### Targeting a specified volume per atom in Ga2CdO4 (spinel) through control of biaxial strain in the (001) plane

Calculations with MACE-MPA-0, performed in MACE 0.3.16, are used to determine the biaxial strain in the (001) plane at which the volume per atom of Ga2CdO4 (spinel) equals 11.810 Å³ to within 0.007 Å³. Calculations are available only at the following settings: -1, -0.5, 0, +0.5 and +1 %.

The search begins at +1 %, where the result is 11.939 Å³. So far the value is too high. It is known that stretching a crystal usually gives it more volume. The search therefore moves to 0 %, and the result is 11.872 Å³.

A straight line through the last two results reaches the target at about -0.93 %. The nearest available setting, -1 %, gives 11.807 Å³. The target of 11.810 Å³ is thereby met within the tolerance, and the search stops here.